## Search over biaxial strain in the (0001) plane for a chosen longitudinal speed of sound of SrGaSnH (P3m1)

This search sought the biaxial strain in the (0001) plane giving SrGaSnH (P3m1) a longitudinal speed of sound of 4.123 km/s, within 0.010 km/s. All runs used PBEsol with Quantum ESPRESSO. Runs were possible only at -0.8, 0, +0.8 and +1.6 %.

At 0 %, the first run gave 4.062 km/s.

Since the result was too low and the direction was not yet known, a run at -0.8 % was added. It returned 4.125 km/s.

This was within the tolerance, and the search for 4.123 km/s ended after two runs.